For Ni3RuSiGe3 (Pm), we search for the biaxial strain in the (001) plane that yields a density of 8.351 g/cm³ within 0.020 g/cm³, running PBEsol calculations in VASP 6.6.1. We restrict the runs to -2.4, -1.2, 0, +1.2 and +2.4 %, and no intermediate settings are computed.

The first run, at +1.2 %, gives 8.141 g/cm³.

The search now has a value that is too low. Because stretching a crystal usually lowers its density, it turns to 0 %, and this run produces 8.243 g/cm³.

Drawing a straight line through the two latest results puts the target near -1.3 %. At -1.2 %, the closest setting on offer, the result is 8.346 g/cm³.

This is within the tolerance of the target value, so the search ends.